**In search of the right pressure: the lattice parameter c of Mg3ZnCd4Te8 (I-4m2)**

Using MACE-MPA-0+D3(BJ) in MACE 0.3.16, I looked for the pressure at which the lattice parameter c of Mg3ZnCd4Te8 (I-4m2) equals 12.8167 Å to within 0.0080 Å. Only the following settings could be computed: 0, 0.5, 1 and 1.5 GPa.

At 0 GPa, the result is 12.8684 Å. So far the value was too high. It is well established that pressure usually shortens the lattice parameters, so the next setting to try was 1 GPa, and it gave 12.7582 Å. The linear estimate from the last two runs is about 0.47 GPa. The nearest setting I can use is 0.5 GPa, which gives 12.8111 Å. That result lies within the tolerance, so three runs were all it took.